Goal: the biaxial strain in the (0001) plane at which NaMgP (P6_3mc) has a volume per atom of 23.758 Å³, within 0.040 Å³. Calculations with LDA in GPAW. Only 0, +0.75, +1.5 and +2.25 % are available as settings.

Start at +2.25 %, giving 24.326 Å³. So far the value is too high. It is known that stretching a crystal usually gives it more volume, so the next run uses +0.75 % and gives 23.752 Å³. This is within tolerance, and the search ends after two runs.